Searching crystals of two elements for a wanted density

We look for a density of 5.66 g/cm³, to within 0.20 g/cm³, among 11 crystals of two elements, calculating the candidates one by one with PBE in GPAW. The table below lists the known mean atomic mass of each candidate.

\begin{tabular}{lrr}
\hline
candidate & structure & mean atomic mass (u) \\
\hline
SnO2 & P4\_2/nmc & 50 \\
AlP & WC type & 29 \\
LiIn2 & CdI2 type & 79 \\
BaSi2 & I4\_1/amd & 64 \\
In2Se3 & R-3c & 93 \\
RuSi & rock salt & 65 \\
CaH2 & P6\_3/mmc & 14 \\
CoCu & CsCl type & 61 \\
Mg2Co & CdI2 type & 36 \\
CuPt & Cmmm & 129 \\
BaS & zinc blende & 85 \\
\hline
\end{tabular}

Earlier results for crystals of two elements show that those with a higher mean atomic mass mostly have a higher density, and we use this to guide the choice.

Starting with BaS, we get 3.20 g/cm³. Since this falls short, the next candidate should have a higher mean atomic mass. We take In2Se3, with 93 u, and get 5.83 g/cm³. Its value matches the target of 5.66 g/cm³ within the tolerance, so this is the crystal the search was meant to find.